### Locating a wanted maximum zone-centre phonon frequency without LO shift among crystals with the cubic perovskite structure

The search covers 13 crystals with the cubic perovskite structure and seeks a maximum zone-centre phonon frequency without LO shift of 565.9 cm⁻¹, within 30.0 cm⁻¹, using PBE in GPAW for one candidate after another.

The table below lists the bulk modulus for each candidate, taken from earlier calculations.

\begin{tabular}{lr}
\hline
candidate & bulk modulus (GPa) \\
\hline
KCdCl3 & 31 \\
SnPbO3 & 149 \\
SnSiO3 & 203 \\
KCuH3 & 55 \\
RbHgBr3 & 24 \\
SrTiO3 & 171 \\
PbTiO3 & 174 \\
YAlO3 & 205 \\
SrZrO3 & 154 \\
RbSnBr3 & 20 \\
SrHfO3 & 163 \\
PbZrO3 & 157 \\
RbPbI3 & 15 \\
\hline
\end{tabular}

Earlier results for crystals with the cubic perovskite structure show that those with a higher bulk modulus mostly have a higher maximum zone-centre phonon frequency without LO shift. This guides the choice of candidates.

The first candidate is SrZrO3. Its maximum zone-centre phonon frequency without LO shift is 530.8 cm⁻¹.

Since the value lies below the target, the search picks SrHfO3, whose bulk modulus of 163 GPa is higher. It gives 579.1 cm⁻¹.

This matches the target of 565.9 cm⁻¹, and the search ends after two runs.